Strain normal to the plane of BaCa2AsP (P4mm) and the biaxial strain in the (100) plane required for a given value

This entry determines, by calculations with PBE in VASP 6.6.1, the biaxial strain in the (100) plane that brings the strain normal to the plane of BaCa2AsP (P4mm) to -0.9 % within 0.1 %. The available runs are limited to the settings -1.6, -0.8, +0.8 and +1.6 %.

At +0.8 %, the starting point, the result is -0.5 %.
The last value was too high, and a crystal that is stretched in a plane usually gets thinner across it. Accordingly, +1.6 % is tried next and yields -0.9 %.
This falls within the tolerance of the target, so the search ends.